Matching a target minimum direct gap within a set of crystals of space group P2_1/c

We search 12 crystals of space group P2_1/c for one with a minimum direct gap of 1.03 eV to within 0.09 eV, running PBEsol calculations in VASP 6.6.1 one candidate at a time.

Earlier work has given us the formation energy for all candidates, shown in the following table.

| candidate | formation energy (eV/atom) |
|---|---|
| HfSnO4 | -2.67 |
| BeAgN | -0.22 |
| HfGeO4 | -2.64 |
| TiTe2O6 | -1.76 |
| BaPTe3 | -0.70 |
| YCuSe2 | -1.25 |
| ZrSiO4 | -3.03 |
| YTaO4 | -3.30 |
| AgSb2 | 0.11 |
| CsInSe3 | -0.70 |
| HfSiO4 | -3.10 |
| K2TeCl6 | -1.32 |

Earlier results give us a hint for crystals of space group P2_1/c. Those whose formation energy is higher mostly have a minimum direct gap that is smaller, so we pick candidates with that in mind.

The first candidate is HfGeO4, with a minimum direct gap of 2.61 eV. We need to come down, so we try a higher formation energy: BaPTe3 at -0.70 eV/atom, which gives 1.03 eV. That meets the target of 1.03 eV, and this crystal is the one we were after.